Finding the pressure that gives Sr2NbBiO6 (P4/mmm) its wanted density

For Sr2NbBiO6 (P4/mmm), we search for the pressure that brings the density to 6.34 g/cm³, within 0.04 g/cm³. Each run uses PBE in VASP. Only the settings 0, 5, 10 and 20 GPa are available for a run, and the search stays within them.

The first run, at 0 GPa, gives 6.11 g/cm³. The current result is too low. Since pressure raises the density, the next run moves to 5 GPa, which gives 6.36 g/cm³. This lies within the tolerance, so the search stops after two runs.